Finding the pressure at which RbIO4 (F-43m) reaches a target mean nearest-neighbour distance

At which pressure does the mean nearest-neighbour distance of RbIO4 (F-43m) reach 2.048 Å, within 0.003 Å? Calculations with MACE-MPA-0 in MACE are used to find it. No settings other than 0, 1.5, 3 and 6 GPa can be run.

Starting at 0 GPa gives 2.080 Å. Value too high. The correction follows from the fact that pressure usually brings the atoms closer together, so 3 GPa is run next and gives 2.046 Å.

That meets the target of 2.048 Å. Search complete. Exactly 2.048 Å corresponds to roughly 2.82 GPa, interpolated between the runs.